## Search among crystals of three elements for a given maximum atomic spin moment

This search looks for a maximum atomic spin moment of 2.63 μB, within 0.07 μB, among 9 crystals of three elements. Each candidate is calculated in turn, using BEEF-vdW in VASP. Below is the mean nearest-neighbour distance for each candidate. These values come from earlier calculations.

```
candidate  structure  mean nearest-neighbour distance (Å)
SrRuO3        I4/mcm                                 2.13
Fe2CoPb        F-43m                                 2.66
Fe2CoPt5      I4/mmm                                 2.74
Ti3CrN4        Pm-3m                                 2.12
AlFe2Sn      Heusler                                 2.60
ZnFeCo2      Heusler                                 2.48
TiCrN2        P4/mmm                                 2.10
MnFe2Pt5      I4/mmm                                 2.76
MnGa4Ir3       Im-3m                                 2.63
```

For crystals of three elements, earlier results link the two properties. Those with a larger mean nearest-neighbour distance mostly have a larger maximum atomic spin moment. The next candidate is chosen on this basis.

The first candidate is Ti3CrN4. Its maximum atomic spin moment comes out as 2.36 μB. Too low. We pick a candidate with a larger mean nearest-neighbour distance, SrRuO3 (2.13 Å). The result is 1.41 μB. The result for SrRuO3 does not follow the rule of thumb. So mean nearest-neighbour distance does not explain everything. The search continues. Since the result falls short, the next pick has a larger mean nearest-neighbour distance: ZnFeCo2 at 2.48 Å, yielding 2.67 μB. This is the one that was looked for. The search stops after three runs.